The aim is to find which of 12 crystals of space group R3m that contain copper has a density of states near the Fermi level of 0.733 states/eV per atom, to within 0.020 states/eV per atom. The density of states near the Fermi level is calculated for one candidate at a time with r2SCAN in VASP 6.6.1. The candidates are listed below with their mean atomic mass, which is already known.

```
candidate  mean atomic mass (u)
CuAgPdSn                  99.14
AlCu2Pt                   87.29
ZnCuO2                    40.23
InCuAg2Au                118.22
CuSbS2                    62.36
CuGeSbSe                  84.23
CoNi3Cu4                  61.15
MgCuO2                    29.96
ZnCuIN                    67.46
CuSbSe2                   85.81
Ni3Cu3Sn2                 75.52
AlCu2Ir                   86.57
```

Among crystals of space group R3m that contain copper, a higher mean atomic mass has mostly gone with a lower density of states near the Fermi level in earlier results. The search uses this to pick the next candidate.

First, CuSbSe2 is calculated: 0.463 states/eV per atom. Since this lies below the target, the next candidate is CoNi3Cu4, with a lower mean atomic mass of 61.15 u. It gives 0.719 states/eV per atom. The search is complete after two runs, as this is the crystal sought.